At what thickness of a film with (001) faces does the mean nearest-neighbour distance of ZrSi (Cmcm) reach 2.563 Å, to within 0.001 Å? We answer this with calculations using MACE-MPA-0 in MACE 0.3.16. The set of available settings is limited to 5.7, 9.4, 13.2 and 17 Å.

The first calculation is made at 17 Å and gives 2.576 Å. At the extreme setting the value is too high. With no setting further out to try, the search has to continue on the opposite side, and 13.2 Å is the next candidate. Its result is 2.571 Å. The last step went in the right direction but not far enough, so the next run is at 5.7 Å. It gives 2.557 Å. Between 5.7 Å and 13.2 Å lies the target, so we run at 9.4 Å and get 2.563 Å. The target of 2.563 Å is met within the tolerance, and the search ends here.